Which of 10 crystals that contain molybdenum has a density of states at the Fermi level of 1.20 states/eV per atom, within 0.04 states/eV per atom? Each candidate is calculated in turn. The calculations use PBE in the unnamed code.

For each candidate, the volume per atom is known from previous calculations. The table collects these values.

| candidate | structure | volume per atom (Å³) |
|---|---|---|
| TiMn2MoO6 | R3 | 11.08 |
| RbYMo2O6 | P4/mmm | 12.59 |
| Ta2InMo | Heusler | 18.23 |
| MoO2 | P4_2/mnm | 11.61 |
| InMo | CsCl type | 18.20 |
| LiTa2Mo | Heusler | 16.42 |
| MoSiGe | I4mm | 14.46 |
| MoN | rock salt | 10.18 |
| TaCr2MoCN3 | P3m1 | 9.40 |
| WMoO4 | Cmmm | 11.19 |

The candidates are crystals that contain molybdenum. For such crystals that contain molybdenum, earlier results link a larger volume per atom with a higher density of states at the Fermi level in most cases. The choice relies on this link.

The search starts with LiTa2Mo. The result is 0.83 states/eV per atom. The value falls short. A larger volume per atom should help. Ta2InMo has 18.23 Å³ and gives 1.60 states/eV per atom. A linear estimate from the last two results points to a volume per atom near 17.29 Å³. The closest candidate left is InMo, with 18.20 Å³. Its result is 0.96 states/eV per atom. The search ends without a match. The results so far and the search rule put the wanted volume per atom between 18.20 Å³ and 18.23 Å³. No untried candidate falls in that range. The closest result came from InMo, at 0.96 states/eV per atom. The search took three runs.